The question here is which of 9 crystals with the rock-salt structure has a lattice parameter a of 6.08 Å, within 0.04 Å. The lattice parameter a is calculated with PBE in VASP, one candidate at a time.

Below, each candidate is listed with its mean atomic mass, which was known beforehand.

```
candidate  mean atomic mass (u)
EuSe                        115
InSe                         97
PtSi                        112
MgSe                         52
AlIn                         71
VO                           33
EuS                          92
SiGe                         50
TiS                          40
```

In earlier results for crystals with the rock-salt structure, the ones with a higher mean atomic mass were mostly also the ones with a larger lattice parameter a, and that guided the order of the search. I started with InSe, which gave 5.93 Å. That is too low, so the next candidate has a higher mean atomic mass: PtSi, with 112 u. It gave 5.05 Å. The result for PtSi did not follow the rule of thumb and moved away from the target. The mean atomic mass is clearly not the only thing that matters, so I kept going. Since the result is below the target, I moved to a higher mean atomic mass and took EuSe (115 u), which gave 6.10 Å. That matches the target of 6.08 Å within the tolerance, so this is the crystal I was looking for. It took three runs to find it.